We search 11 crystals of space group Cmmm for a maximum zone-centre phonon frequency without LO shift of 746.6 cm⁻¹, within 20.0 cm⁻¹. The calculations use PBEsol in the unnamed code. One candidate is done at a time.

Each candidate has a known mean nearest-neighbour distance from earlier work. The values are these:

```
candidate  mean nearest-neighbour distance (Å)
V5Al                                      2.50
WMoSi2Ge2                                 2.62
LaWO4                                     2.02
Ti2VWO8                                   1.93
GaIn3Se4                                  2.86
La4TeSO4                                  2.57
Ti3PbO8                                   1.97
HfTiN                                     2.12
ThTiB4                                    2.06
TaNb3O8                                   2.01
AlW                                       2.68
```

The choice rests on earlier results for crystals of space group Cmmm. In these, the maximum zone-centre phonon frequency without LO shift mostly falls as the mean nearest-neighbour distance rises.

GaIn3Se4 is calculated first. It gives 146.5 cm⁻¹. The result is below the target. So the next pick is Ti2VWO8, with a smaller mean nearest-neighbour distance of 1.93 Å. It gives 738.2 cm⁻¹. The tolerance is met, so this is the crystal we wanted.